The question is which pressure gives NaInSe2 (R-3m) a lattice parameter a of 3.9289 Å, allowing a deviation of 0.0040 Å. I answer it with UPET, at the PET-OMAD-S level. For this question I am restricted to runs at 0, 1, 2 and 4 GPa.

The run at 0 GPa comes first and gives 3.9730 Å. Because pressure usually shortens the lattice parameters, a value that is too high tells me which side to search. I choose 2 GPa and obtain 3.9262 Å.

This result lies close enough to 3.9289 Å, and the search ends after two runs. Interpolation between the runs puts exactly 3.9289 Å at about 1.88 GPa.